Among 9 aluminium vacancies, I looked for one with a defect formation energy of 13.17 eV, within 0.50 eV. I calculated the defect formation energy with r2SCAN in the unnamed plane-wave code, one candidate at a time. For reference, this table shows the outward shift of the neighbours of each candidate from earlier calculations.

```json
[
  {"candidate": "LiAlO2", "crystal structure": "P4_12_12", "defect": "Al vacancy, cell of 31 atoms", "mean outward shift of neighbours (Å)": 0.16},
  {"candidate": "AlRh", "crystal structure": "CsCl type", "defect": "Al vacancy, cell of 31 atoms", "mean outward shift of neighbours (Å)": 0.02},
  {"candidate": "TaAlO4", "crystal structure": "Pbcn", "defect": "Al vacancy, cell of 47 atoms", "mean outward shift of neighbours (Å)": 0.18},
  {"candidate": "Al2In5P5N2", "crystal structure": "Imm2", "defect": "Al vacancy (next to 4 P), cell of 27 atoms", "mean outward shift of neighbours (Å)": -0.43},
  {"candidate": "Sr2AlMoO6", "crystal structure": "Fm-3m", "defect": "Al vacancy, cell of 39 atoms", "mean outward shift of neighbours (Å)": 0.13},
  {"candidate": "NbAl6W", "crystal structure": "P4/mmm", "defect": "Al vacancy (next to 8 Al, 2 Nb and 2 W), cell of 31 atoms", "mean outward shift of neighbours (Å)": -0.05},
  {"candidate": "Zr6Al2Fe", "crystal structure": "P-62m", "defect": "Al vacancy, cell of 26 atoms", "mean outward shift of neighbours (Å)": -0.04},
  {"candidate": "MgAl2Cu", "crystal structure": "Cmcm", "defect": "Al vacancy, cell of 31 atoms", "mean outward shift of neighbours (Å)": -0.03},
  {"candidate": "Nb3AlC2", "crystal structure": "P6_3/mmc", "defect": "Al vacancy, cell of 47 atoms", "mean outward shift of neighbours (Å)": -0.01}
]
```

For aluminium vacancies, the earlier data suggest a pattern: the outward shift of the neighbours and the defect formation energy mostly rise together. So when I needed a higher defect formation energy, I looked at candidates with a larger outward shift of the neighbours.

The first candidate was the Al vacancy in Nb3AlC2. Its defect formation energy came out as 3.25 eV. Too low. I picked the Al vacancy in TaAlO4 next, with a larger outward shift of the neighbours of 0.18 Å, and obtained 13.20 eV. Since this result is within the tolerance, I stopped here. This is the crystal the search was for.